At which biaxial strain in the (001) plane does the minimum direct gap of SiGe2Sn (I-42d) reach 0.55 eV, within 0.03 eV? This is answered with r2SCAN calculations in GPAW. Before these calculations, all structures had been relaxed with PBEsol. Runs are available only at -3, -1.5, 0, +1.5 and +3 %.

The search begins at 0 %, with a result of 0.78 eV. This is above the target. To find which way to go, a second run follows at +3 %. It gives 0.31 eV. A straight line through the last two runs reaches the target at about +1.5 %. The nearest available setting, +1.5 %, gives 0.54 eV. The target is 0.55 eV, and this result is within tolerance. The search ends after three runs.

Complete run log, in sequence:

| strain (%) | minimum direct gap (eV) |
|---|---|
| 0 | 0.78 |
| 3 | 0.31 |
| 1.5 | 0.54 |